# Finding the biaxial strain in the (100) plane that gives MgZnH4O4 (P2/m) the wanted minimum direct gap

For MgZnH4O4 (P2/m), I look for the biaxial strain in the (100) plane that brings the minimum direct gap to 3.895 eV, with a tolerance of 0.010 eV. Each run is an r2SCAN+D3(BJ) calculation in VASP. The geometries were fixed in advance by a relaxation with PBE+D3(BJ), and these calculations used them as they were. The settings at which I am able to carry out runs are -2.4, -1.2, 0, +1.2 and +2.4 %.

The first run, at +2.4 %, gives 3.673 eV.
At the extreme setting I started from, the result was too low. With just one direction left open, 0 % is next, and it gives 3.826 eV.
The linear estimate from the last two runs puts the target at about -1.1 %. The nearest setting I can use is -1.2 %, and there I get 3.897 eV.
That is close enough to the target of 3.895 eV, and I stop after three runs.